For CdTe (zinc blende), the task is to find the strain along [001] under uniaxial stress at which the volume per atom comes to 35.836 Å³, give or take 0.010 Å³. The runs were done with PBE in GPAW 26.7.0. Keep in mind that we can only run the calculations at -1.6, -0.8, 0, +0.8 and +1.6 %, so the answer has to be one of those settings.

A first run at 0 % gives 35.860 Å³. The current result is too high, and stretching a crystal usually gives it more volume. Putting those two together, the next setting to try was -1.6 %. It gave 35.733 Å³. Now the target is caught between -1.6 % and 0 %, so -0.8 % comes next. It gives 35.797 Å³. Neither -0.8 % nor 0 % gives a value within the tolerance, although the target of 35.836 Å³ lies between their results and they are adjacent settings. The closest is 0 %, with 35.860 Å³. A linear estimate places the target at about -0.30 %.